Choice of the share of Ti replaced by Si for a given volume per atom of TiO2 (P4_2/mnm)

This section finds the share of Ti replaced by Si that gives TiO2 (P4_2/mnm) a volume per atom of 9.78 Å³. The tolerance is 0.10 Å³. r2SCAN calculations in VASP are used. Only the settings 0, 25, 50, 75 and 100 % can be used.

At 100 %, the first run gives 7.80 Å³. The starting setting was at the edge of the range, and its value is too low. So the search can only move one way. Next is 50 %, with a result of 9.10 Å³. A straight line through the last two runs reaches the target at about 24 %. The nearest available setting is 25 %. It gives 9.76 Å³. This value is within the tolerance of the target. The search took three runs in total.